**Finding a specified elastic constant C11 among crystals of three elements**

Aim of this experiment: find, among 10 crystals of three elements, one with an elastic constant C11 of 363.8 GPa (tolerance 20.0 GPa). Method: PET-OMAD-S in UPET 0.3.1, one candidate after the other. For each candidate, the mean nearest-neighbour distance is known from previous calculations, as listed here.

| candidate | mean nearest-neighbour distance (Å) |
|---|---|
| Al4As3P (P-43m) | 2.4145 |
| Ga3InAs4 (P-4m2) | 2.4823 |
| TaVN (P4/nmm) | 2.1033 |
| Sn2NCl (R-3m) | 2.6144 |
| TaNbC2 (P4/mmm) | 2.2226 |
| CaTl2Sn (P4/mmm) | 3.3260 |
| Co3IrSi4 (R3) | 2.3269 |
| Al3NiCu2 (P4/mmm) | 2.5164 |
| IrSbSe (P2_13) | 2.5568 |
| Al4P2S3 (P-6m2) | 2.3952 |

Earlier results for crystals of three elements show that those with a larger mean nearest-neighbour distance mostly have a lower elastic constant C11. This guides the choice of the next candidate. For Al3NiCu2, the first candidate, the elastic constant C11 is 140.2 GPa. Since we are below the target, we move to a smaller mean nearest-neighbour distance. TaNbC2, at 2.2226 Å, gives 471.3 GPa. From a linear estimate through the two most recent results, the target should lie at a mean nearest-neighbour distance of about 2.3180 Å. The next candidate is Co3IrSi4, with 2.3269 Å, and it gives 358.2 GPa. This is within tolerance: Co3IrSi4, with 358.2 GPa (target 363.8 GPa, three runs in total).